For TiWN (P3m1), we search for the strain along [0001] under uniaxial stress that gives a mean nearest-neighbour distance of 2.088 Å within 0.001 Å, calculating each setting with PBE in VASP. Keep in mind that calculations are available only at -3, -1.5, 0, +1.5 and +3 %, so the answer has to be one of these settings.

We start at 0 % and obtain 2.095 Å.

So far the result is too high. Recall that stretching a crystal usually moves its atoms apart. Following that, we try -3 % next and obtain 2.088 Å.

That is close enough to the target of 2.088 Å, and the search ends after two runs.